In this example, runs with PET-OMat-S in UPET 0.3.1 are made at different settings of share of Au replaced by Ni until the volume per atom of AuSn (NiAs type) lies within 0.3 Å³ of 23.7 Å³. For this question, the available settings are 0, 16.7, 50, 83.3 and 100 % only.

A first calculation at 100 % gives 17.4 Å³. An extreme setting was used first, and the value it produced is below the target. Because no setting lies further out, the search proceeds inward to 50 %, which gives 20.2 Å³. The change was in the right direction but too small. Going on to 0 % gives 23.9 Å³. This is within the tolerance, so the search ends. Interpolation between the calculated points puts exactly 23.7 Å³ near 2.7 %.

The table that follows summarizes every run above, ordered as performed.

```
share replaced (%)  volume per atom (Å³)
100                                 17.4
50                                  20.2
0                                   23.9
```